This page tracks a search among 11 crystals of three elements. The goal is a density of 10.129 g/cm³, give or take 0.200 g/cm³. Candidates are calculated one by one with PET-OMat-S in UPET.

The mean atomic mass is already known for every candidate. It is listed below.

```
candidate	structure	mean atomic mass (u)
TiVC	P3m1	37
AlFe2W	Heusler	81
Mg2CrB6	P6/mmm	18
Co2BiP	P-6m2	89
CeOs4P12	Im-3	75
Sn5Te4Se	C2/m	118
Hf3MoSi4	Pm	93
Zr6NiGe2	P-62m	83
Pd5RuGe3	Amm2	95
AlNi2Sb	Pmn2_1	67
Y2SeO2	I4/mmm	58
```

In earlier results for crystals of three elements, candidates whose mean atomic mass is higher mostly have a density that is higher. We rely on this when choosing. The search begins with Co2BiP, which gives 9.525 g/cm³. This is too low. So we pick a crystal with a higher mean atomic mass: Hf3MoSi4, at 93 u. It gives 9.446 g/cm³. With Hf3MoSi4, the value moved away from the target. This shows that the mean atomic mass is only a rough guide. Since the value is too low, we look for a higher mean atomic mass. Pd5RuGe3 has 95 u. It gives 10.212 g/cm³. The result is close enough to the target. So this crystal is the one we wanted.